The Fermi velocity of LaC2 (I4/mmm) depends on the biaxial strain in the (001) plane. Target: 7.33 ×10⁵ m/s, tolerance 0.02 ×10⁵ m/s. Each run is a PBEsol calculation in the unnamed code. The calculations cover -1, 0, +1 and +2 %. No other settings are available.

Run 1 at 0 % gives 7.36 ×10⁵ m/s. That is too high. One run does not show which way to go, so a second run is made at -1 %. It gives 7.45 ×10⁵ m/s. The last step went the wrong way. Next is +1 %, on the other side. It gives 7.28 ×10⁵ m/s. No available setting hits the target. 7.33 ×10⁵ m/s lies between the results of the adjacent settings 0 % and +1 %, and both are outside the tolerance. The nearer one is 0 %, at 7.36 ×10⁵ m/s. A linear estimate places the target at about +0.4 %.